**Screening crystals of three elements for a wanted minimum direct gap**

We are looking among 8 crystals of three elements for one with a minimum direct gap of 0.8 eV, to within 0.1 eV. Each candidate is calculated separately with TASK in GPAW 26.7.0. The atomic positions and cell shapes used here were obtained earlier with r2SCAN.

Below is the mean atomic mass of each candidate, known before the search starts.

| candidate | structure | mean atomic mass (u) |
|---|---|---|
| AlInP2 | I-42d | 50.94 |
| ZnSiN2 | Pna2_1 | 30.37 |
| TlPbBr3 | R-3c | 130.26 |
| CdPbS2 | I4/mcm | 95.93 |
| Ga3In2As5 | Imm2 | 81.34 |
| Sr6SnO8 | Fm-3m | 51.49 |
| SrSnO3 | cubic perovskite | 50.87 |
| CsGeCl3 | cubic perovskite | 62.38 |

Earlier results for crystals of three elements show that those with a higher mean atomic mass mostly have a smaller minimum direct gap. We use this to guide the choice among the candidates.

1. We start with SrSnO3, which gives 3.8 eV.
2. The result is above the target. We move to a higher mean atomic mass and pick CdPbS2 (95.93 u), which gives 0.8 eV.

That is within the tolerance, so this is the crystal we were looking for.